Tuning the density of Sc3InN4 (Pm-3m) by biaxial strain in the (001) plane

The question is which biaxial strain in the (001) plane brings the density of Sc3InN4 (Pm-3m) to 5.56 g/cm³, within 0.01 g/cm³. Each run uses PBEsol in VASP 6.6.1. Runs can be made at -1, 0, +1 and +2 % and at no other settings.

Starting at 0 % gives 5.48 g/cm³.

It is known that stretching a crystal usually lowers its density. With the current value too low, the next setting is −1 %, giving 5.56 g/cm³. That is close enough to 5.56 g/cm³, within tolerance, so no further run is made.